**A search over biaxial strain in the (111) plane for a chosen density of BaTaO3 (cubic perovskite)**

To find the biaxial strain in the (111) plane at which BaTaO3 (cubic perovskite) had a density of 8.719 g/cm³, within 0.020 g/cm³, a series of PET-OMAD-S calculations was run in UPET. Runs were possible at -1.5, 0, +1.5 and +3 % and at no intermediate or further settings.

The first value obtained, at 0 %, was 8.991 g/cm³. Because stretching a crystal usually lowers its density, and the value obtained so far was too high, the appropriate next setting was +3 %. It gave 8.724 g/cm³. Since this fell within the tolerance, the search stopped after two runs.